For Nb5CN4 (I4/m), we look for the thickness of a film with (110) faces at which the density of states near the Fermi level comes to 0.44 states/eV per atom, within 0.01 states/eV per atom. Each run is a calculation with PBE in CP2K. The crystal structures were relaxed beforehand with PBEsol, a different method from the one used for these values. Calculations are available only at the following settings: 4.9, 9.9, 14.8 and 19.7 Å.

Our starting point is 19.7 Å, which gives 0.39 states/eV per atom. Since the first run already sat at one end of the range of settings and its value was too low, the remaining candidates all lie on one side of it. Of these, 14.8 Å comes next, and it gives 0.40 states/eV per atom. We are closer now, though not yet there, so we go on in the same direction to 9.9 Å. This gives 0.44 states/eV per atom. The search therefore ends after three runs, since the result is within the tolerance.